Question: at which share of B replaced by P does the lattice parameter a of ScTaB4 (Pmmm) reach 3.11 Å, within 0.01 Å? Calculations with PBEsol in VASP answer it. The only available settings are 0, 6.25, 12.5 and 25 %.

At 12.5 %, the first run gives 3.15 Å. That is too high, and one run does not show which way to go, so a second run follows at 0 %: 3.08 Å. Drawing a straight line through the last two results puts the target near 5.4 %. The closest available setting is 6.25 %, which gives 3.12 Å. The result is within tolerance, which ends the search after three runs.